The question here is at which biaxial strain in the (0001) plane the maximum zone-centre phonon frequency without LO shift of WMoSe2S2 (P3m1) reaches 427 cm⁻¹, within 1 cm⁻¹, and calculations with PBE+D3(BJ) in VASP 6.6.1 are used to answer it. The search is confined to the settings 0, +1.5, +3 and +4.5 %, since these are the only ones at which a run can be made.

The search opens with a run at +4.5 %, which gives 417 cm⁻¹. Since the first run used a boundary setting and fell short of the target, there was no choice about the direction in which to proceed. The following run, with +1.5 %, gave 431 cm⁻¹.

Drawing a straight line through the last two points, one expects the target near +2.4 %. The run at +3 %, the nearest setting to this, yields 424 cm⁻¹. The search therefore stops here. The target value 427 cm⁻¹ lies between the results for the adjacent settings +1.5 % and +3 %, but both miss it by more than the tolerance allows. The better of the two is +3 %, with 424 cm⁻¹, while a straight line through both results meets the target at approximately +2.4 %.